Aim: find which of 11 crystals that contain indium has a maximum zone-centre phonon frequency without LO shift of 611.5 cm⁻¹, within 20.0 cm⁻¹. The maximum zone-centre phonon frequency without LO shift is calculated with MACE-MPA-0 in MACE, one candidate at a time. Known values of bulk modulus from earlier calculations are given in the table for each candidate.

<table>
<tr><th>candidate</th><th>structure</th><th>bulk modulus (GPa)</th></tr>
<tr><td>ZnAlInO4</td><td>Imma</td><td>159.77</td></tr>
<tr><td>In4CoAu</td><td>R-3m</td><td>70.44</td></tr>
<tr><td>AlIn2As2P</td><td>Imm2</td><td>66.95</td></tr>
<tr><td>AlGaIn2O6</td><td>P-6m2</td><td>167.69</td></tr>
<tr><td>Y2GaInO6</td><td>R3</td><td>148.11</td></tr>
<tr><td>Sc3AlInN5</td><td>R3m</td><td>200.24</td></tr>
<tr><td>AlGaIn2Se6</td><td>P-6m2</td><td>57.64</td></tr>
<tr><td>Y3InN</td><td>Pm-3m</td><td>83.93</td></tr>
<tr><td>Na2In2SeO3</td><td>Imm2</td><td>52.84</td></tr>
<tr><td>LiMg2Sc3In2</td><td>P-4m2</td><td>50.41</td></tr>
<tr><td>Ga3InSb4</td><td>R3m</td><td>46.31</td></tr>
</table>

Earlier data on crystals that contain indium: bulk modulus and maximum zone-centre phonon frequency without LO shift mostly rise together. So a higher bulk modulus points to a higher maximum zone-centre phonon frequency without LO shift. This guides the selection.

The first candidate, LiMg2Sc3In2, gives 286.7 cm⁻¹.

Below the target. Next candidate: Y2GaInO6, with a higher bulk modulus of 148.11 GPa. Result: 584.4 cm⁻¹.

A straight line through the last two results puts the target at a bulk modulus of about 157.00 GPa. Closest among those left is ZnAlInO4 (159.77 GPa), which gives 621.7 cm⁻¹.

This is the crystal we were looking for. No further candidate is needed.